Picking from crystals that contain sodium a crystal with the right minimum direct gap

I looked for one of 14 crystals that contain sodium with a minimum direct gap of 0.975 eV within 0.200 eV, calculating the candidates one by one with PBEsol in FLEUR MaX-R8.1. The structures had already been relaxed with r2SCAN before any of these calculations. The table below lists each candidate together with its mean atomic mass, known beforehand.

```
candidate      structure  mean atomic mass (u)
NaSrSb      half-Heusler                 77.46
NaNbN2              R-3m                 35.98
NaLi2P           Heusler                 16.96
Na2LiScCl6         Fm-3m                 31.06
NaSrP       half-Heusler                 47.19
K2NaAlF6           Fm-3m                 24.22
CsNaNb2O6         P4/mmm                 43.77
NaAuTe4             P2/c                121.73
Na3InF6            Fm-3m                 29.78
NaH            rock salt                 12.00
Na2SnCl6           Fm-3m                 41.93
NaCoO2              R-3m                 28.48
KNaNb2O6             R3m                 34.39
NaNbO3               R3m                 32.78
```

Among crystals that contain sodium, a higher mean atomic mass usually goes with a smaller minimum direct gap, at least in earlier results. That steered which candidates I picked.

The first candidate was Na2SnCl6, with a minimum direct gap of 2.282 eV. That is too high, so the next candidate had a higher mean atomic mass: NaSrP, at 47.19 u. It gave 1.741 eV. Too high, so I moved to a crystal with a higher mean atomic mass, namely NaSrSb (77.46 u), which gave 1.547 eV. With the result too high, I turned to NaAuTe4, which has a higher mean atomic mass (121.73 u), and obtained 0.865 eV. This crystal fits the target, so no further candidates needed checking.